Searching crystals that contain silicon for a target minimum direct gap

The aim is to find, among 17 crystals that contain silicon, a crystal whose minimum direct gap comes to 2.5 eV within 0.1 eV. The minimum direct gap of one candidate at a time is calculated with vdW-DF-cx in SIESTA 5.4.2. The following table lists the candidates together with their mean nearest-neighbour distance, which earlier calculations had already provided.

| candidate | structure | mean nearest-neighbour distance (Å) |
|---|---|---|
| Zn4Si2GeSnN8 | P1 | 1.8674 |
| ZrPtSi | half-Heusler | 2.6410 |
| HfNiSi | half-Heusler | 2.4905 |
| SiSn3O8 | R-3 | 1.9260 |
| HfSiO4 | P2_1/c | 1.8379 |
| ZnSiO3 | Amm2 | 1.7194 |
| Si2SnO6 | C222 | 1.6723 |
| Zn2Si2As3P | C2 | 2.3502 |
| SiC | R3m | 1.8997 |
| CrSi2 | P6_222 | 2.4679 |
| GeSiC2 | P-6m2 | 1.8437 |
| SiGeO4 | P2_1/c | 1.8023 |
| MgSiAs2 | Pna2_1 | 2.4331 |
| Si3SnC4 | P3m1 | 1.9226 |
| TiSiO4 | Pmma | 1.6889 |
| Ca3SiSe | P3m1 | 2.9642 |
| TiSiO4 | P2_1/c | 1.8139 |

Among crystals that contain silicon, earlier results indicate that a larger mean nearest-neighbour distance mostly goes with a smaller minimum direct gap, so the search was steered by the mean nearest-neighbour distance of each candidate.

The search begins with TiSiO4 (Pmma), and the calculation gives 3.4 eV. Since the value lies above the target, the search moves to a larger mean nearest-neighbour distance and takes SiSn3O8 (1.9260 Å), which yields 0.8 eV. A linear estimate from the last two results suggests a mean nearest-neighbour distance of about 1.7710 Å. Among the crystals not yet calculated, SiGeO4 is the closest, at 1.8023 Å, and its result is 2.4 eV. This crystal is the one that was looked for, and the search stopped here.